Screening of crystals of four elements for a chosen effective hole mass

Calculations with PBE+D4 (VASP) were run on one candidate after the other to find which of 10 crystals of four elements has an effective hole mass of 1.19 mₑ, with a tolerance of 0.06 mₑ. Structural relaxation had been carried out separately with PBE, prior to the calculations reported here. Each candidate's minimum direct gap has been obtained in earlier calculations. The values are summarised in the following table.

| candidate | structure | minimum direct gap (eV) |
|---|---|---|
| MgZn2Cd3S6 | P3m1 | 1.371 |
| Zn6Al3GaO12 | Cm | 1.455 |
| GaTlTeS | Pm | 0.429 |
| MgCdSeS | P3m1 | 1.204 |
| MgZnCd2O4 | Pm | 0.538 |
| Zn2CdHgS4 | P3m1 | 0.652 |
| Na6IBrO2 | P4/mmm | 1.903 |
| Cd8Te6SeS | Pmm2 | 0.457 |
| Cd4B3SbO10 | Cm | 2.683 |
| AlGaIn2O6 | P-6m2 | 1.956 |

For crystals of four elements, earlier results indicate that the effective hole mass is mostly larger where the minimum direct gap is larger. This relation was used to choose candidates.

1. To begin, Na6IBrO2 is taken, giving an effective hole mass of 1.35 mₑ.
2. Too high. A crystal with a smaller minimum direct gap is chosen, Zn6Al3GaO12 (1.455 eV), and gives 1.17 mₑ.

Hence this crystal is the one being looked for, and no further candidates need to be examined.